Longitudinal speed of sound among crystals of space group P-6m2

We search 12 crystals of space group P-6m2 for a longitudinal speed of sound of 6.5 km/s, within 0.2 km/s, calculating one candidate at a time with PET-MAD-S 1.6 in UPET.

The table below lists the mean nearest-neighbour distance of each candidate from earlier calculations.

| candidate | mean nearest-neighbour distance (Å) |
|---|---|
| Na6BiP | 2.95 |
| TiAl2Rh | 2.62 |
| Ta2AsP | 2.55 |
| Na6BiSb | 3.13 |
| AlRuWC | 2.24 |
| CuAg2Sn | 2.77 |
| BaAs | 2.99 |
| Na6BiAs | 3.01 |
| TiMoN2 | 2.13 |
| Sc5GaN6 | 2.12 |
| RbSr2AsI2 | 3.35 |
| NbMoN2 | 2.18 |

Among crystals of space group P-6m2, a larger mean nearest-neighbour distance has mostly gone with a lower longitudinal speed of sound in earlier results, and the search uses this as a guide.

The search begins with Na6BiSb. Its longitudinal speed of sound is 3.3 km/s. The value is too low, so we turn to AlRuWC, whose mean nearest-neighbour distance is smaller at 2.24 Å. Its result is 5.9 km/s. The result falls short of the target. The next candidate therefore has a smaller mean nearest-neighbour distance: Sc5GaN6 (2.12 Å), which gives 7.9 km/s. Joining the last two results by a straight line gives about 2.20 Å as the mean nearest-neighbour distance for the target. NbMoN2, with 2.18 Å, is nearest among those left and gives 7.2 km/s. For the target of 6.5 km/s, the computed values and the search rule place the required mean nearest-neighbour distance between 2.18 Å and 2.24 Å. No remaining candidate has mean nearest-neighbour distance in this range, so the search was stopped after four runs. The nearest value obtained was 5.9 km/s, for AlRuWC.